Searching crystals that contain phosphorus for a target minimum direct gap

Among 11 crystals that contain phosphorus, one with a minimum direct gap of 1.97 eV, within 0.07 eV, is sought. Candidates are calculated one at a time with HSE06@PBE in GPAW 26.7.0. The structures used here had earlier been relaxed with PBE. Each candidate comes with a known mean atomic mass:

```json
[
  {"candidate": "RbPH2O4", "structure": "Fdd2", "mean atomic mass (u)": 23},
  {"candidate": "Sr3BiP", "structure": "P-6m2", "mean atomic mass (u)": 101},
  {"candidate": "Ca3BiP", "structure": "P-6m2", "mean atomic mass (u)": 72},
  {"candidate": "B2PN", "structure": "R3m", "mean atomic mass (u)": 17},
  {"candidate": "LiPSe2", "structure": "C2/m", "mean atomic mass (u)": 49},
  {"candidate": "Al3GaAs3P", "structure": "Cm", "mean atomic mass (u)": 51},
  {"candidate": "Mg3P2", "structure": "Ia-3", "mean atomic mass (u)": 27},
  {"candidate": "BaSrMg4P4", "structure": "P-3m1", "mean atomic mass (u)": 45},
  {"candidate": "Al2Ga4As3P3", "structure": "P-4m2", "mean atomic mass (u)": 54},
  {"candidate": "Ga2AsP", "structure": "P2_1/m", "mean atomic mass (u)": 61},
  {"candidate": "AlGa4As4P", "structure": "Cm", "mean atomic mass (u)": 64}
]
```

For crystals that contain phosphorus, earlier results show that the minimum direct gap is mostly smaller when the mean atomic mass is higher, so the next candidate is chosen with that in mind. The search starts with RbPH2O4, which gives 6.93 eV. The result is too high. Next is Sr3BiP, whose mean atomic mass is higher at 101 u, and it gives 0.54 eV. That lies below the target. Choosing a lower mean atomic mass leads to Ca3BiP, at 72 u, which gives 0.63 eV. Too low, so the search moves to a lower mean atomic mass. Al2Ga4As3P3, at 54 u, gives 1.94 eV. This crystal is the one that was looked for, so the search ends here.